Candidates: 12 sheets that contain chlorine. Wanted: an ionisation energy of 8.099 eV, tolerance 0.100 eV. The ionisation energy is computed candidate by candidate with rev-vdW-DF2 in VASP 6.6.1. For each candidate, the band gap is already known from earlier calculations. The values are:

| candidate | form | band gap (eV) |
|---|---|---|
| GeSnPCl | 2 layers | 1.00 |
| Ge2NCl | single layer | 1.00 |
| CdCoCl4 | 2 layers | 0.37 |
| BeCl2 | 3 layers | 5.84 |
| BiClO | 2 layers | 2.64 |
| MnCl2 | single layer | 1.53 |
| CaCl2 | 5 layers | 5.21 |
| ZrNCl | single layer | 1.91 |
| MnCdCl4 | single layer | 1.89 |
| CoAs2PCl2 | 2 layers | 0.21 |
| CdCl2 | 4 layers | 3.44 |
| In2SbCl | single layer | 0.92 |

Earlier results for sheets that contain chlorine show a trend. Those with a larger band gap mostly have a higher ionisation energy. This guides the choice of the next candidate.

Starting candidate: Ge2NCl, with 5.717 eV.

The result is below the target. CaCl2 has a larger band gap (5.21 eV) and is tried next. It gives 7.999 eV.

This crystal fits. The search is complete after two runs.